The question is which of 10 crystals that contain cadmium has a shear modulus of 8.76 GPa, within 2.00 GPa. The shear modulus is calculated for one candidate at a time with SevenNet-0 in SevenNet 0.13.0. For each candidate we already have the formation energy from earlier calculations:

| candidate | formation energy (eV/atom) |
|---|---|
| MgZn2CdS4 (Cm) | -0.90 |
| In2CdAg5 (I4/mmm) | -0.05 |
| Be3CdTe2S2 (Cmm2) | -0.54 |
| CaMg2CdTe4 (Cm) | -0.92 |
| ZrHfCd2O6 (P4/mmm) | -2.18 |
| Mg3ZnCdO5 (P2/m) | -2.07 |
| Th8CdCu3 (P422) | -0.08 |
| Cd2SnTe2Se (Imm2) | -0.37 |
| CdCu3S4 (P3m1) | -0.23 |
| CdSnO3 (R3c) | -1.45 |

Earlier results show that, for crystals that contain cadmium, those with a higher formation energy mostly have a lower shear modulus. The choice of candidates follows this. For the first calculation I took Th8CdCu3. The result is 14.67 GPa. The value is above the target. A crystal with a higher formation energy is needed, so I took In2CdAg5 (formation energy of -0.05 eV/atom), and it gives 10.51 GPa. With this result the crystal counts as a match for 8.76 GPa, and no further candidates need to be checked.